At what biaxial strain in the (001) plane does the mean nearest-neighbour distance of MgO2 (Pa-3) come to 1.6746 Å, within 0.0006 Å? This is settled by calculations with PBEsol in the unnamed code. Runs could be performed at -1.5, -1, -0.5 and 0 % and at no other settings.

The search starts at -1.5 %, which gives 1.6704 Å. The value so far is too low. Since stretching a crystal usually moves its atoms apart, the next setting is -1 %, which gives 1.6743 Å. The search thus ends after two runs, the target of 1.6746 Å being met within the tolerance.